The question for this entry: at which pressure does the volume per atom of LiAu2Sb2 (I4/mmm) reach 24.329 Å³, within 0.030 Å³? We answer it with r2SCAN calculations in the unnamed plane-wave code. Calculations can be done at 0, 0.5, 1 and 1.5 GPa, and at no other setting.

A first calculation at 0 GPa yields 25.038 Å³. The current result is too high. It helps to recall that pressure lowers the volume per atom. Following that, we moved to 0.5 GPa, with a result of 24.803 Å³. From the last two runs, a straight line predicts the target at roughly 1.51 GPa. The nearest setting on offer is 1.5 GPa. It yields 24.349 Å³. This is within the tolerance, and the search is complete after three runs.

For reference, here are all the runs from this entry, in the order they were done.

| pressure (GPa) | volume per atom (Å³) |
|---|---|
| 0 | 25.038 |
| 0.5 | 24.803 |
| 1.5 | 24.349 |